Biaxial strain in its plane needed for a target effective hole mass of Sn2TeSe (single layer)

Aim: find the biaxial strain in its plane at which the effective hole mass of Sn2TeSe (single layer) reaches 0.15 mₑ, within 0.01 mₑ. Calculations with HSE12s in VASP answer this. Before these calculations, the structures had been relaxed with HSE06. The choice of setting is limited to -1, 0, +1 and +2 %.

Run 1 is at 0 %. It gives 0.19 mₑ. Above the target. One point gives no direction. Second run at +1 %: 0.23 mₑ.

A straight line through the last two runs reaches the target at about −1.0 %. The nearest available setting is −1 %. It gives 0.15 mₑ. This lies within the tolerance. The search is complete after three runs.